We look for the pressure that brings the bulk modulus of NbAlRu2 (Heusler) to 300 GPa (tolerance 3 GPa), using PBEsol in VASP. Runs are possible only at 0, 3, 6, 9 and 12 GPa.

The first try uses 0 GPa and yields 251 GPa. The first run uses the setting at one end of the range and gives a value that is too low. Only settings on one side remain, so 6 GPa comes next. It gives 277 GPa.

The last two runs, joined by a straight line, point to about 11.3 GPa. The next run, at 12 GPa, the nearest available setting, gives 302 GPa. The result is close enough to the target of 300 GPa. The search stops here.